**Al3InAs2P2 (Pmm2) and the pressure needed for a target lattice parameter b**

We look for the pressure that brings the lattice parameter b of Al3InAs2P2 (Pmm2) to 4.035 Å, within 0.001 Å, using PBE calculations in GPAW 26.7.0. We can compute the crystal only at 0, 0.5, 1 and 1.5 GPa.

We start at 0 GPa and obtain 4.053 Å. The current value is too high. It is known that pressure usually shortens the lattice parameters, so the search shifts to 0.5 GPa and finds 4.044 Å.

A linear estimate places the target around 1.00 GPa. We take the nearest setting, 1 GPa, and obtain 4.035 Å. This one is within the tolerance, and the search finishes.